Screening crystals with the zinc-blende structure by band gap

Among 8 crystals with the zinc-blende structure, we look for a band gap of 1.532 eV, with a tolerance of 0.100 eV. The band gap is calculated with optB88-vdW in SIESTA, one crystal after another.

Earlier calculations give the mean nearest-neighbour distance for every candidate, as listed here.

| candidate | mean nearest-neighbour distance (Å) |
|---|---|
| ZrC | 2.2078 |
| BAs | 2.1060 |
| SnC | 2.2272 |
| InP | 2.5936 |
| CdS | 2.5676 |
| BP | 1.9909 |
| BN | 1.5769 |
| AlN | 1.9115 |

For crystals with the zinc-blende structure, earlier results suggest that as the mean nearest-neighbour distance rises, the band gap tends to fall. That helps in choosing which candidate to try. The first candidate is AlN, and its band gap comes out as 3.472 eV. Since the value is too high, we move to SnC, which has a larger mean nearest-neighbour distance (2.2272 Å). The result is 0.521 eV. A straight line through the last two points reaches the target at a mean nearest-neighbour distance near 2.1190 Å. The best match left is BAs, with a mean nearest-neighbour distance of 2.1060 Å, which gives 1.537 eV. This crystal is the one we were looking for.